**Finding the biaxial strain in the (001) plane at which TaAgO3 (cubic perovskite) reaches a target minimum direct gap**

The question is at which biaxial strain in the (001) plane the minimum direct gap of TaAgO3 (cubic perovskite) reaches 2.394 eV, within 0.010 eV. This can be answered with calculations using r2SCAN in VASP 6.6.1. The set of settings is fixed at -3, -2, -1 and 0 %, and runs outside that set are not possible.

The first calculation is at 0 % and yields 2.608 eV. The first run used a setting at one end of the range, and its value came out too high. That leaves only the settings on one side, so the next run uses -2 %. It gives 2.470 eV. The linear estimate from the last two runs is about -3.1 %. The nearest setting I can use is -3 %, and it gives 2.393 eV. That counts as a match for the target, and the search is finished after three runs.